## Finding the thickness of a film with (100) faces at which AlGaO3 (C2/m) reaches a target ionisation energy

The ionisation energy of AlGaO3 (C2/m) is to be brought to 6.88 eV, within 0.01 eV, by choosing the thickness of a film with (100) faces. The calculations use VASP with PBE. Calculations can be done at 5.2, 10.4, 15.7 and 20.9 Å and at no other setting.

Starting at 20.9 Å, the result is 6.91 eV. A value that is too high at the outermost setting leaves a single direction open. The search therefore continues with 15.7 Å and obtains 6.90 eV.

The last step went the right way but not far enough, so the next run is at 10.4 Å, further on. It gives 6.88 eV. This agrees with 6.88 eV to within the tolerance, and the search is complete.

The runs discussed so far appear in the table below, in chronological order.

```
thickness (Å),ionisation energy (eV)
20.9,6.91
15.7,6.90
10.4,6.88
```